# Finding the biaxial strain in the (0001) plane that gives Si3Sn (P3m1) the wanted Poisson's ratio

This page tracks a search: what biaxial strain in the (0001) plane brings the Poisson's ratio of Si3Sn (P3m1) to 0.2849, to within 0.0030? The calculations use PBEsol in Quantum ESPRESSO 7.5. We pick the answer from -2, -1, 0, +1 and +2 %, because those are the only settings we can run.

We begin with +2 %, which gives 0.2349. We begin at the edge of the range and get a value that is too low. This leaves one direction open, so we continue with 0 % and obtain 0.2689.

Fitting a straight line to the last two runs puts the target near -0.9 %. We take -1 %, the closest setting, which yields 0.2852. That hits the target. The search ends at -1 % with 0.2852, after three runs.